A screen of crystals of space group Cm by density

Among 10 crystals of space group Cm, we seek one whose density is 7.407 g/cm³ within 0.100 g/cm³, calculating candidates one by one with LDA in SIESTA.

The search can draw on the mean atomic mass, which is known for every candidate:

| candidate | mean atomic mass (u) |
|---|---|
| In4As2PN | 81.8 |
| NaLiSi2Ge2N6 | 26.3 |
| CoMoSe2S2 | 62.8 |
| Nb2AsP | 72.9 |
| Ta2PdBr3N3 | 83.3 |
| TaWS4 | 82.2 |
| Y2C2IBr | 68.1 |
| NbWS4 | 67.5 |
| Ga3InSbAs3 | 83.8 |
| AlGaSe3 | 66.7 |

Earlier results for crystals of space group Cm show that those with a higher mean atomic mass mostly have a higher density, and this guides the choice of candidates.

First, NaLiSi2Ge2N6 is calculated, giving a density of 4.012 g/cm³. A value that is too low calls for a higher mean atomic mass, so Nb2AsP, whose mean atomic mass is 72.9 u, is calculated next, giving 7.471 g/cm³. This crystal meets the target of 7.407 g/cm³, so the search ends after two runs.